Selection of a crystal by maximum atomic spin moment from crystals that contain tin

Which of 12 crystals that contain tin has a maximum atomic spin moment of 2.74 μB, within 0.10 μB? We calculated the maximum atomic spin moment with r2SCAN in VASP, one candidate at a time.

For each candidate, the mean nearest-neighbour distance is already available from earlier calculations and is given in the table below.

| candidate | structure | mean nearest-neighbour distance (Å) |
|---|---|---|
| VSnS4 | Cmmm | 2.4083 |
| CoNi6Sn | P4/mmm | 2.4891 |
| Sr2RuSnO6 | I4/m | 2.1158 |
| MnNi6Sn | Fm-3m | 2.5676 |
| MnNi2Sn | Heusler | 2.6071 |
| Fe2CoSn | F-43m | 2.5868 |
| InNi3Cu3Sn | Pmm2 | 2.4319 |
| HfAl2Cu2SnO8 | Imm2 | 1.9563 |
| SrMnSn | P4/nmm | 3.0390 |
| VSn3O8 | Immm | 1.9865 |
| Cu3Sn4O12 | Im-3 | 1.9176 |
| V3Ge4Sn | P-43m | 2.4782 |

Earlier results establish a tendency within crystals that contain tin: those with a larger mean nearest-neighbour distance mostly have a larger maximum atomic spin moment. The candidates were chosen with this in mind.

The first candidate, MnNi2Sn, gives a maximum atomic spin moment of 3.89 μB.

As the result exceeds the target, we turned to a crystal with a smaller mean nearest-neighbour distance, namely VSnS4 (2.4083 Å), which yields 1.42 μB.

A straight line through the two most recent results meets the target at a mean nearest-neighbour distance near 2.5145 Å. The nearest remaining candidate, CoNi6Sn with 2.4891 Å, gives 2.12 μB.

Linear estimation from the two most recent results points to a mean nearest-neighbour distance of about 2.5607 Å. Among the remaining crystals, MnNi6Sn, with 2.5676 Å, is closest and gave 3.75 μB.

With the target set at 2.74 μB, the search did not yield a matching crystal. The rule applied throughout, together with the results obtained, constrains the mean nearest-neighbour distance of the wanted crystal to lie between 2.4891 Å and 2.5676 Å. None of the candidates not yet examined falls in this window, and the best approximation remains CoNi6Sn, with 2.12 μB.